Which of these 14 crystals of two elements has a Young's modulus of 42 GPa, give or take 3 GPa? One candidate at a time, PET-OMAD-S+D3(BJ) calculations in UPET answer that. The table below lists the formation energy of each candidate, as known from earlier calculations.

```
candidate    structure  formation energy (eV/atom)
InAs       zinc blende                      −0.126
Sn3N4            I-43d                       0.101
LiBr       zinc blende                      −1.738
Ge3C5               Cm                       0.670
BaCl2         fluorite                      −2.726
BeCl2        CdI2 type                      −1.321
GaAs       zinc blende                      −0.267
AlP           wurtzite                      −0.507
InSb          wurtzite                       0.015
BaCl2        CdI2 type                      −2.585
InP           wurtzite                      −0.149
CdS           wurtzite                      −0.665
BeCl2             Ibam                      −1.500
InAs          wurtzite                      −0.123
```

The choice is guided by a trend seen in earlier results for crystals of two elements: a higher formation energy mostly goes with a higher Young's modulus. The first candidate is GaAs, and its Young's modulus comes out as 96 GPa. To bring the value down, CdS is next, as its formation energy is lower (−0.665 eV/atom). The result is 42 GPa. This crystal matches 42 GPa within tolerance, which ends the search.